## Value of biaxial strain in the (001) plane giving a required volume per atom for TaAlO4 (C2/c)

At which biaxial strain in the (001) plane does the volume per atom of TaAlO4 (C2/c) reach 9.71 Å³, within 0.01 Å³? Calculations with SevenNet-0 in SevenNet 0.13.0 answer this. No settings other than 0, +0.75, +1.5 and +2.25 % are available for runs.

The first run, at 0 %, gives 9.64 Å³.

The current value is too low. It is known that stretching a crystal usually gives it more volume. The next setting is therefore +1.5 %, giving 9.77 Å³.

A linear estimate through the last two results gives about +0.81 %. Nearest available is +0.75 %: 9.70 Å³.

The result is within the tolerance, and the search stops.